Which of 10 crystals that contain calcium has a formation energy of -0.7181 eV/atom, within 0.0900 eV/atom? The formation energy is calculated with PBEsol in VASP 6.6.1, one candidate at a time. Earlier calculations give the mean nearest-neighbour distance of each candidate, listed in the table below.

| candidate | mean nearest-neighbour distance (Å) |
|---|---|
| Ca3NbAlO7 (I4mm) | 2.0063 |
| Ca2BiSbO6 (C2/m) | 2.0974 |
| CaCo2O4 (Pnma) | 1.9622 |
| Ca2NbBiO6 (Pmm2) | 2.0435 |
| BaCaTiNbO6 (Pmmm) | 2.1461 |
| CaZn2SbAs (P3m1) | 2.6699 |
| CaZrNi2Sb2 (R3m) | 2.5905 |
| Ca2MgP2O8 (R-3m) | 1.6883 |
| Ba2Ca2BiSbS (I4mm) | 2.9871 |
| CaVO3 (Cmcm) | 1.8849 |

To pick the next candidate, we use a trend seen in earlier results for crystals that contain calcium: a larger mean nearest-neighbour distance mostly comes with a higher formation energy.

First, CaVO3 is calculated, giving -2.7881 eV/atom. Since the result is too low, we pick a crystal with a larger mean nearest-neighbour distance, namely CaZn2SbAs (2.6699 Å), and get -0.5181 eV/atom. From a linear estimate based on the last two results, the target lies near a mean nearest-neighbour distance of 2.6007 Å. We take CaZrNi2Sb2 (2.5905 Å) and get -0.7643 eV/atom. This crystal matches the target of -0.7181 eV/atom within the tolerance, so it is the one we were looking for.